Using PBE+D4 in CP2K, the transverse strain of Te5Se (C2) is calculated at several values of the strain along [001] under uniaxial stress until it comes to 0.13 %, within 0.03 %. The calculations are limited to -1, -0.5, +0.5 and +1 %, and no other settings are possible.

Starting at +0.5 %, the value comes out as −0.15 %. The value so far is too low. Since a crystal that is stretched in one direction usually shrinks across it, the next setting should lie on the side that corrects this, so the next run uses −0.5 %. It gives 0.15 %. Since this lies within the tolerance, the setting is accepted and the search ends.